This entry determines the biaxial strain in the (001) plane at which the mean nearest-neighbour distance of AlGa2N3 (I-4m2) reaches 1.916 Å, within 0.001 Å, using PBEsol calculations in Quantum ESPRESSO 7.5. Of all possible settings, only -1, -0.5, 0, +0.5 and +1 % are covered by calculations.

Starting at +1 % yields 1.927 Å. At this point the value is too high. From physics, stretching a crystal usually moves its atoms apart, so +0.5 % comes next, with a result of 1.924 Å.

On a straight line through the previous two results the target falls at about -0.83 %. Running at -1 %, the nearest setting, gives 1.916 Å. Here the result is close enough to 1.916 Å to fall within the tolerance, which ends the search.